# Search over the biaxial strain in the (0001) plane for a specified strain normal to the plane in MgNi2Te3 (P6_322)

At what biaxial strain in the (0001) plane does the strain normal to the plane of MgNi2Te3 (P6_322) reach -1.022 %, to within 0.200 %? This is answered with a series of PBEsol+SOC calculations in the unnamed plane-wave code. The permitted settings are fixed at -1.6, -0.8, +0.8 and +1.6 %, and no other values can be requested.

The search begins with a run at +1.6 %. The result is -1.781 %. At this point the result is too low. It is known that a crystal that is stretched in a plane usually gets thinner across it, so the search moves to +0.8 %, obtaining -0.920 %.

That is within the tolerance of the target value, and no further runs are needed. Interpolated between runs, the exact value of -1.022 % corresponds to about +0.895 %.